At which share of Ca replaced by Sr does the density of Ca3BiN (Pm-3m) reach 5.3 g/cm³, within 0.1 g/cm³? Calculations with PBEsol in VASP answer this. The settings available for runs are 0, 33.3, 66.7, 83.3 and 100 %, and no others.

First run: at 100 %, the value is 5.8 g/cm³. The first run sat at the edge of the available settings. Its value came out too high. All remaining candidates lie on one side, and 66.7 % is next. It yields 5.6 g/cm³. The direction was right, the step too short. So we continue to 0 %. The result is 5.0 g/cm³. The last two runs, joined by a straight line, hit the target near 33 %. The closest available setting is 33.3 %, which gives 5.3 g/cm³. This falls within the tolerance of the target value, 5.3 g/cm³. The search ends after four runs.